## Search among crystals that contain germanium for a crystal with a given bulk modulus

The question is which of 12 crystals that contain germanium has a bulk modulus of 118.78 GPa, within 6.00 GPa. I calculate the bulk modulus for one candidate at a time with PBEsol in the unnamed plane-wave code. Earlier calculations give the following volume per atom for the candidates.

| candidate | structure | volume per atom (Å³) |
|---|---|---|
| Ge5SnN8 | R-3m | 10.508 |
| LaAlGe | I4_1md | 22.816 |
| Si2GeSnC2 | P3m1 | 15.380 |
| Ga4SiGeS2 | I-4 | 21.607 |
| BaAuSi2Ge | I4mm | 20.779 |
| ZrSi2GeO8 | Pm | 9.417 |
| GeSnS2 | P4/mmm | 21.488 |
| TaWGe4 | P4/mmm | 15.359 |
| Y2Ge2O7 | C2/m | 14.006 |
| SiGe | P2_1 | 19.015 |
| SiGe3Sn2N8 | C2 | 12.095 |
| Ge3Sn3N8 | Pm | 14.373 |

Earlier results for crystals that contain germanium show that those with a larger volume per atom mostly have a lower bulk modulus. I use this to guide the choice of the next candidate.

The first candidate is Ge5SnN8, which gives 217.56 GPa.

The last value is too high. I continue with SiGe, whose volume per atom of 19.015 Å³ is larger, and get 68.59 GPa.

Drawing a straight line through the last two results gives a volume per atom of about 16.149 Å³ for the target. Of those left, Si2GeSnC2 is closest, at 15.380 Å³. The result is 116.71 GPa.

That matches the target of 118.78 GPa within the tolerance, and I stop after three runs.